Using SevenNet with SevenNet-0+D3(BJ), I looked for the biaxial strain in the (0001) plane at which the mean nearest-neighbour distance of ZnCdO2 (P3m1) came to 2.062 Å, allowing a deviation of 0.001 Å. I was limited to runs at 0, +1.5, +3 and +4.5 %, so no intermediate settings were tried.

The first run, at 0 %, gave 2.058 Å. Since stretching a crystal usually moves its atoms apart and the current value was too low, the next run went to +3 %. That run gave 2.068 Å. A linear estimate from the previous two points gave about +1.2 %. I ran the nearest available setting, +1.5 %, which gave 2.063 Å. With that run inside the tolerance, the search was complete after three runs.